From a set of 10 crystals that contain hafnium, a crystal with a density of 6.7 g/cm³, within 0.2 g/cm³, is to be found by successive SevenNet-0 calculations with SevenNet.

The mean atomic mass of each candidate, known beforehand, is listed below.

\begin{tabular}{lr}
\hline
candidate & mean atomic mass (u) \\
\hline
Ba4ZrHfPb2O12 (P4/mmm) & 71.3 \\
Hf3SnO8 (Fmm2) & 65.2 \\
HfSi3C4 (P3m1) & 38.8 \\
ZrHfSi2O8 (I-4m2) & 37.8 \\
HfTaNbN3 (Amm2) & 82.4 \\
Zr2Hf2SiGe3O16 (P-4m2) & 43.4 \\
HfNF (Pmn2\_1) & 70.5 \\
ZrHfPb2O6 (I4mm) & 78.0 \\
BaSrHfTiO6 (Pmm2) & 54.7 \\
Hf3Pd2Si3 (Cmcm) & 104.1 \\
\hline
\end{tabular}

Candidates are selected on the basis that, for crystals that contain hafnium, earlier results mostly link a higher mean atomic mass with a higher density.

1. For Hf3Pd2Si3, chosen as the starting candidate, the density is found to be 10.3 g/cm³.
2. As the result is too high, HfNF is calculated next, its mean atomic mass of 70.5 u being lower. It yields 8.4 g/cm³.
3. A straight line through the last two results places the target at a mean atomic mass of about 40.4 u. Of the remaining candidates, HfSi3C4 (38.8 u) lies closest and gives 5.5 g/cm³.
4. A linear estimate from the last two results puts the target near a mean atomic mass of 51.9 u. The nearest remaining candidate, BaSrHfTiO6, with 54.7 u, yields 6.6 g/cm³.

This result is within the tolerance, so this crystal was identified as the one sought.